Progress on screening crystals of space group R3m by shear modulus

We have 8 crystals of space group R3m and want one whose shear modulus is 8.1 GPa, give or take 2.0 GPa. The shear modulus is calculated with SevenNet-0 in SevenNet, one candidate at a time. For each candidate, the mean nearest-neighbour distance is known from calculations done before. The values are:

| candidate | mean nearest-neighbour distance (Å) |
|---|---|
| Ga7Sb2P5 | 2.4033 |
| CaTiO2F2 | 2.0821 |
| CaZrO2F2 | 2.1894 |
| AlGa2In2As5 | 2.5221 |
| Cd2TeSe | 2.7380 |
| CaHfO2F2 | 2.1590 |
| LiHg5O3F5 | 2.1600 |
| GeSn3TeS7 | 2.5449 |

In earlier results for crystals of space group R3m, those with a larger mean nearest-neighbour distance have tended to show a lower shear modulus, and we use that to choose the next candidate. First up is CaZrO2F2, with a shear modulus of 55.1 GPa. The value is too high, so we went for Cd2TeSe, which has a larger mean nearest-neighbour distance of 2.7380 Å. It gives 9.5 GPa. So this is the crystal we were looking for, and the search ends after two runs.